### Which of the crystals of space group R3 has the mean nearest-neighbour distance I am after

Goal: among 14 crystals of space group R3, one with a mean nearest-neighbour distance of 2.1027 Å, within 0.0200 Å. I run PBE in VASP 6.6.1 on the candidates one after the other.

For each candidate I already have the mean atomic mass:

<table>
<tr><th>candidate</th><th>mean atomic mass (u)</th></tr>
<tr><td>MnZnSn2O6</td><td>45.37</td></tr>
<tr><td>MgTi2CdO6</td><td>32.84</td></tr>
<tr><td>AlGa2InO6</td><td>37.72</td></tr>
<tr><td>CdCuSn2O6</td><td>50.94</td></tr>
<tr><td>Y2Sc3GaN6</td><td>38.87</td></tr>
<tr><td>MgZn5O6</td><td>37.27</td></tr>
<tr><td>Li2MoSnO6</td><td>32.45</td></tr>
<tr><td>LuSc3Al2Ga2O12</td><td>34.76</td></tr>
<tr><td>RbLiNb2O6</td><td>37.42</td></tr>
<tr><td>CoNi2TeO6</td><td>39.99</td></tr>
<tr><td>InCuGe2O6</td><td>41.96</td></tr>
<tr><td>Ga7Sn</td><td>75.85</td></tr>
<tr><td>Hf2AgSbO6</td><td>68.26</td></tr>
<tr><td>Co3IrSi4</td><td>60.17</td></tr>
</table>

From what I have seen before for crystals of space group R3, the mean atomic mass and the mean nearest-neighbour distance tend to rise together. I pick candidates on that basis.

1. Starting with RbLiNb2O6, I get a mean nearest-neighbour distance of 2.0040 Å.
2. That is too low, so next is a crystal with a higher mean atomic mass: InCuGe2O6, at 41.96 u. It gives 1.9477 Å.
3. The result for InCuGe2O6 moved away from the target, against the rule of thumb, so the mean atomic mass is not all that counts. To bring the value up I chose CdCuSn2O6, whose mean atomic mass of 50.94 u is higher. Its result is 2.0977 Å.

This is within tolerance, so the search ends here after three runs.